The aim is to find, among 12 crystals of space group Pmmn, a crystal whose longitudinal speed of sound is 3.47 km/s to within 0.10 km/s. Each candidate is calculated in turn with PBEsol using VASP. Earlier calculations already give the volume per atom for every candidate, as listed here:

```
candidate  volume per atom (Å³)
AlCu                      13.22
AlNi                      11.88
Na4SeS                    24.25
MgPbS2                    21.74
RuC2                       9.23
PtRu5                     13.58
NiSi                      11.31
Zr2CN                     12.30
Ru3Sb                     14.81
Pb2SeS                    27.08
Ta2S5                     26.66
CuAg                      14.19
```

Since earlier results for crystals of space group Pmmn show that a larger volume per atom mostly comes with a lower longitudinal speed of sound, that relation is used to decide which candidate to try. AlNi was calculated first and gives a longitudinal speed of sound of 6.59 km/s. That is too high, so the next candidate should have a volume per atom that is larger: Na4SeS, with 24.25 Å³. It gives 4.66 km/s. Being too high, this calls for a candidate with a volume per atom that is larger. Pb2SeS, at 27.08 Å³, gives 3.49 km/s. This crystal fits the requirement, so no further candidates need to be checked.